Here, 9 crystals of four elements are candidates, and the task is to find one whose volume per atom is 12.468 Å³, within 0.500 Å³. Volume per atom is calculated for each in turn with SCAN+rVV10 in VASP 6.6.1. Known values of mean atomic mass for all candidates are as follows.

\begin{tabular}{lr}
\hline
candidate & mean atomic mass (u) \\
\hline
Mg2GeSnO6 (C2/m) & 33.59 \\
MgCd2SeS2 (Imm2) & 65.37 \\
Si3Ge3PbC (P3m1) & 65.17 \\
InB4Sb4P (I-4) & 67.61 \\
Bi4Te4SO (P2/m) & 139.44 \\
InAu2BSe4 (I-4) & 104.43 \\
AlGa2InAs4 (Amm2) & 72.62 \\
TaSi3Ge3C (P3m1) & 61.89 \\
CaSn2PbO6 (P4/mmm) & 58.07 \\
\hline
\end{tabular}

Among crystals of four elements, a higher mean atomic mass has mostly gone with a larger volume per atom in earlier results. The search uses this as a guide. The first candidate is InAu2BSe4, with a volume per atom of 22.453 Å³. Since the result is too high, CaSn2PbO6 is chosen for its lower mean atomic mass (58.07 u). It gives 13.195 Å³. Mg2GeSnO6 follows, as its mean atomic mass of 33.59 u is lower and the last result was too high. The result is 9.888 Å³. After three runs, no crystal matching the target of 12.468 Å³ was found. The results and the search rule place the required mean atomic mass between 33.59 u and 58.07 u. No remaining candidate lies in this interval. Closest so far: CaSn2PbO6, with 13.195 Å³.